We look for the pressure that brings the lattice parameter a of CsLiAu2Cl6 (I-4m2) to 7.139 Å, allowing a deviation of 0.020 Å. Each run uses SevenNet-0 in SevenNet. Keep in mind that the crystal can be computed at 0, 1.5, 3 and 4.5 GPa only.

A first run is made at 4.5 GPa, and it gives 7.055 Å. It is known that pressure usually shortens the lattice parameters. Since the value so far is too low, this points the search toward 3 GPa, and that setting gives 7.147 Å. This is within the tolerance of the target, so the search ends here.